**Targeting a given band gap within crystals of three elements**

Calculations with GLLB-SC in GPAW were performed for one candidate at a time, to identify which of 9 crystals of three elements has a band gap of 1.42 eV within 0.10 eV. All crystal structures were relaxed beforehand with PBEsol.

Each candidate is listed below with its mean atomic mass, which was available before the search.

```
candidate     structure  mean atomic mass (u)
RuAsS            P2_1/c                    69
Pb2SeS             P3m1                   131
GeSn3O8            P2/m                    46
Ga3AsP2           I-4m2                    58
MgZrO3             Cmcm                    33
GaInP2              R3m                    62
LiMgAs     half-Heusler                    35
LiYSe2             R-3m                    63
ScInO3              R3c                    42
```

The choice of candidates relied on earlier results for crystals of three elements, in which the band gap is mostly smaller where the mean atomic mass is higher.

Starting with GeSn3O8, the band gap comes out as 2.90 eV.

Since the value exceeds the target, RuAsS was taken next because of its higher mean atomic mass of 69 u. The result is 1.44 eV.

With this result within the tolerance, the search is complete. It required two runs.